Question: at which share of O replaced by S does the density of WO3 (ReO3 type) reach 6.0 g/cm³, within 0.1 g/cm³? I answer it with r2SCAN calculations in VASP. I can only run the calculations at 0, 33.3, 66.7, 83.3 and 100 %.

First run at 66.7 %: 5.3 g/cm³.

Too low, and the direction is unknown after one run. Second run at 33.3 %: 6.0 g/cm³. The result matches the target of 6.0 g/cm³ closely enough, so I end the search.